For WP2 (Cmc2_1), which biaxial strain in the (100) plane gives a volume per atom of 14.32 Å³ within 0.04 Å³? Calculations with HSE06 in the unnamed code answer this. The calculations cover -2, -1, 0, +1 and +2 %. No other settings are available.

Start at 0 %. Result: 14.53 Å³. Current result: too high. From physics, stretching a crystal usually gives it more volume. So the search moves to -1 %. Result: 14.33 Å³. This is within the tolerance. The search ends after two runs.